At which share of Ga replaced by Al does the Debye temperature of ScGa3In2N6 (Cm) come to 553.5 K, within 4.0 K? Calculations with PET-OMat-S in UPET are used to answer this. Only the following settings can be computed: 0, 33.3, 66.7 and 100 %.

The search begins at 0 %, which gives 472.7 K. Starting from an extreme setting gave a value that is too low. That leaves settings on one side only, and the next run, with 33.3 %, gives 494.4 K. Moving further in the same direction to 66.7 % gives 521.4 K.

The previous step did not go far enough, so 100 % is tried next, with the result 556.2 K. The result lies close enough to the target of 553.5 K, so no further run is needed. From interpolation between the calculated points, 553.5 K corresponds to roughly 97.4 %.